We search 10 crystals of space group P-4m2 that contain arsenic for one with a minimum optical phonon frequency of 37 cm⁻¹, within 2 cm⁻¹. One candidate at a time is calculated with LDA in SIESTA.

We already know the mean atomic mass of each candidate. These values are listed here.

```
candidate    mean atomic mass (u)
Al2SbAs                     62.66
Al2BiAs                     84.47
In3AgAs2Se2                 95.01
Ga2SbAs                     84.03
GaAlAs2                     61.64
In2BiAs                    128.39
Al3AgAs2Se2                 62.08
Na2MgZnAs2                  47.58
GaInAs2                     83.60
In2AsP                      83.88
```

To decide which candidate to try, we use what is known about crystals of space group P-4m2 that contain arsenic. Earlier results show that those with a higher mean atomic mass mostly have a lower minimum optical phonon frequency. The first calculation is for GaAlAs2 and gives 84 cm⁻¹. The result is above the target. The next choice is a crystal with a higher mean atomic mass: In3AgAs2Se2, at 95.01 u. It gives 30 cm⁻¹. Linear estimate from the last two results: mean atomic mass about 90.68 u. The nearest remaining candidate, Al2BiAs at 84.47 u, gives 61 cm⁻¹. No crystal was found. To see why the search stops, compare two facts. First, the results so far and the search rule require a mean atomic mass between 84.47 u and 95.01 u. Second, none of the candidates not yet tried lies in that range. The result nearest to the range was 30 cm⁻¹, for In3AgAs2Se2.